The Fermi velocity of CoSi2 (fluorite) as a function of pressure

The task is to find the pressure at which CoSi2 (fluorite) has a Fermi velocity of 7.55 ×10⁵ m/s, to within 0.02 ×10⁵ m/s. The calculations use LDA (VWN) in FLEUR. Before the calculations, each structure was relaxed using PBEsol. The choice of settings is limited to 0, 5, 10, 15 and 20 GPa.

The first run, at 15 GPa, gives 7.94 ×10⁵ m/s. The result exceeds the target. A second run at 10 GPa is needed to see the trend, and it yields 7.82 ×10⁵ m/s. A straight line through the last two points hits the target at about -1.3 GPa. At 0 GPa, the closest available, we obtain 7.55 ×10⁵ m/s. The value is close enough to the target, so the search ends after three runs.